The search concerned Sr2TiRuO6 (P4/mmm): at which biaxial strain in the (001) plane would its mean nearest-neighbour distance be 2.1012 Å, within 0.0007 Å? It was carried out with PBEsol in Quantum ESPRESSO. Calculations could be performed at -0.5, 0, +0.5 and +1 %, and at these settings alone.

The value obtained in the first run, at 0 %, was 2.0961 Å. Because stretching a crystal usually moves its atoms apart, and the value up to this point was too low, +1 % was taken as the next setting. It yielded 2.1034 Å.

A straight line through the last two runs reached the target at about +0.70 %. The nearest available setting was +0.5 %, which gave 2.0997 Å. +0.5 % and +1 % were neighbouring settings, and the target of 2.1012 Å lay between their results, yet neither came within the tolerance. The closer was +0.5 %, with 2.0997 Å. A straight line between the two results reached the target at about +0.70 %.